Tuning the minimum direct gap of Zr2SiGeO8 (I-4) by strain along [001] under uniaxial stress

The question is at which strain along [001] under uniaxial stress the minimum direct gap of Zr2SiGeO8 (I-4) equals 4.17 eV, to within 0.01 eV. It is answered by PBEsol calculations carried out in GPAW. Runs are available only at the following settings: -3.6, -2.4, -1.2 and 0 %.

Run 1, at 0 %: 4.21 eV. The first run used a setting at one end of the available range and gave a value above the target. Only settings on one side remain. The next run uses -1.2 % and gives 4.17 eV. The result agrees with the target of 4.17 eV within the tolerance. The search is complete after two runs.